### Search of crystals of four elements for a given transverse speed of sound

Search across 12 crystals of four elements. Target transverse speed of sound: 1.514 km/s ± 0.070 km/s. Each candidate is run with PBE in CP2K 2026.2.

For each candidate, mean nearest-neighbour distance is already known from earlier calculations:

| candidate | mean nearest-neighbour distance (Å) |
|---|---|
| CdPbTeSe (R3m) | 3.02 |
| CsAlSO (Imma) | 2.33 |
| ZnSnTeSe (R3m) | 2.74 |
| Al4SbAs2P (I-42m) | 2.46 |
| AlGaSbP (P3m1) | 2.48 |
| TaMnAlRh (F-43m) | 2.64 |
| GaInCdSe4 (I-4) | 2.53 |
| LaSc2S4Cl (P4/mmm) | 2.56 |
| CsPbI2Cl (P4/mmm) | 3.31 |
| ZnCd2SeS2 (P3m1) | 2.52 |
| CdSnSeS (P4/mmm) | 2.88 |
| ScGaIn2O6 (P-6m2) | 2.06 |

For crystals of four elements, a larger mean nearest-neighbour distance has mostly gone with a lower transverse speed of sound in earlier results. That trend steers the selection.

1. The first crystal calculated is ScGaIn2O6, with a transverse speed of sound of 3.366 km/s.
2. This is too high, so a crystal with a larger mean nearest-neighbour distance comes next: CdSnSeS, whose mean nearest-neighbour distance is 2.88 Å. It gives 2.191 km/s.
3. The result is above target, so CsPbI2Cl, with a larger mean nearest-neighbour distance of 3.31 Å, is next. It gives 1.340 km/s.
4. The result is below target, so CdPbTeSe, with a smaller mean nearest-neighbour distance of 3.02 Å, is next. It gives 1.593 km/s.

After four runs, the search stops here. The trend in the results and the search rule place the wanted mean nearest-neighbour distance between 3.02 Å and 3.31 Å, and no untried crystal has a value there. The nearest was CdPbTeSe's, at 1.593 km/s.